SiGeSn2O8 (Cmmm): the pressure is sought at which the lattice parameter b equals 6.48 Å within 0.01 Å. Runs use rigid-ion Morse in LAMMPS. Runs are available only at 0, 2, 4 and 8 GPa.

The first run, at 0 GPa, gives 6.55 Å. Pressure usually shortens the lattice parameters. With the value too high, the next run uses 2 GPa and gives 6.53 Å. By a linear estimate the target lies at about 7.0 GPa. The next run is at the nearest available setting, 8 GPa: 6.48 Å. The target is 6.48 Å, and this result is within tolerance. The search ends after three runs.